Selection of a crystal by Young's modulus from crystals of space group C2

Among 10 crystals of space group C2, the search looks for a Young's modulus of 39 GPa, allowing 2 GPa. Each candidate is calculated separately with SevenNet-0+D3(BJ) in SevenNet 0.13.0.

Known values of the mean nearest-neighbour distance, from previous calculations, for all candidates:

| candidate | mean nearest-neighbour distance (Å) |
|---|---|
| Ge3CO8 | 1.61 |
| LuScSi2O7 | 1.73 |
| Al3Ga4As7 | 2.45 |
| Ga3AsP2O12 | 1.64 |
| Zn6Te5Se | 2.57 |
| MgZn2Cd3O6 | 2.05 |
| MgZnCd4O6 | 2.06 |
| ZnHg2Se3 | 2.52 |
| Ga2In3Sb5 | 2.72 |
| K2GePbO4 | 2.08 |

Among crystals of space group C2, a larger mean nearest-neighbour distance has mostly gone with a lower Young's modulus in earlier results. The search uses this as a guide. The search starts with Ga2In3Sb5, which gives 33 GPa. Since the value is below the target, the search moves to a smaller mean nearest-neighbour distance. Zn6Te5Se, at 2.57 Å, yields 39 GPa. With this result inside the tolerance, the crystal is identified and the search is complete after two runs.